The question to be answered is at which pressure the minimum direct gap of MgPbS2 (R3m) reaches 1.84 eV, within 0.01 eV. It is answered by calculations with SCAN in GPAW. Before the values were computed, the structures were relaxed with rev-vdW-DF2. Only a limited set of settings is available for the calculations, namely 0, 1.5, 3 and 6 GPa.

The first run, at 0 GPa, gives 1.88 eV. The first run was made at the extreme setting, and the value obtained is too high. Only settings on one side remain, so 1.5 GPa is taken next. It gives 1.84 eV. The required value, 1.84 eV, is reproduced within the tolerance, and the search is concluded.